Crystals with the zinc-blende structure: crystal with a given density

Target: a density of 4.469 g/cm³ within 0.200 g/cm³. Candidates: 12 crystals with the zinc-blende structure. Calculations: PBEsol, VASP 6.6.1, one at a time.

The table gives the known mean atomic mass of each candidate.

| candidate | mean atomic mass (u) |
|---|---|
| SrO | 51.81 |
| MgO | 20.15 |
| CsRe | 159.56 |
| RuN | 57.54 |
| SnSe | 98.84 |
| MnSb | 88.35 |
| HgTe | 164.09 |
| GaP | 50.35 |
| CaO | 28.04 |
| BiS | 120.52 |
| TiSe | 63.42 |
| GaF | 44.36 |

In earlier results for crystals with the zinc-blende structure, the density is mostly higher where the mean atomic mass is higher. This is used to select among the candidates.

The first candidate is MnSb. Its density: 5.243 g/cm³. The result exceeds the target. Next: TiSe, whose mean atomic mass is lower (63.42 u). Result: 4.534 g/cm³. The target is 4.469 g/cm³, and this crystal meets it. Total: two runs.